# Crystals of space group P3m1 that contain nitrogen: screening for a target band gap

Target for this search: a band gap of 2.68 eV, within 0.10 eV, among 10 crystals of space group P3m1 that contain nitrogen. The candidates are calculated one by one with AM05 in Quantum ESPRESSO. The structures used here are those obtained from a relaxation with PBE. The mean atomic mass of each candidate, known beforehand, is given in the table below.

| candidate | mean atomic mass (u) |
|---|---|
| GaIn3N4 | 58.78 |
| Al3InN4 | 31.47 |
| YGa2N3 | 45.06 |
| HfTi2CN2 | 52.37 |
| Al3BN4 | 18.47 |
| Al2GaN3 | 27.62 |
| GaIn2As2N | 77.20 |
| Ga2InN3 | 49.38 |
| Ti2NbCN2 | 38.11 |
| In2AsN | 79.64 |

The choice is guided by a trend seen in earlier results for crystals of space group P3m1 that contain nitrogen: where the mean atomic mass is higher, the band gap is mostly smaller.

The first calculation, for GaIn3N4, yielded 0.00 eV.

As the value is too low, the search moved to a lower mean atomic mass, choosing Al3BN4 (18.47 u). The calculation gave 4.14 eV.

Drawing a straight line through the previous two results pointed to a mean atomic mass of about 32.69 u. Among those left, Al3InN4 (31.47 u) was closest. Its result was 1.35 eV.

The straight line through the two latest results met the target at a mean atomic mass of about 25.27 u, and Al2GaN3, at 27.62 u, was the nearest candidate left. It gave 2.72 eV.

The result matches the target of 2.68 eV, so this is the crystal that was looked for. The search took four runs.